## Finding the biaxial strain in the (110) plane at which KTaO3 (cubic perovskite) has the required strain normal to the plane

The aim is to find the biaxial strain in the (110) plane at which the strain normal to the plane of KTaO3 (cubic perovskite) comes to 0.618 %, within 0.100 %, using PBEsol calculations in VASP 6.6.1. The accessible settings are limited to -2, -1, +1 and +2 %, and no intermediate values can be run.

Starting at -2 %, the result is 1.369 %. Because a crystal that is stretched in a plane usually gets thinner across it, a value that is too high indicates which side to search next. The choice is -1 %, giving 0.676 %. The search is complete, since this value is within the tolerance.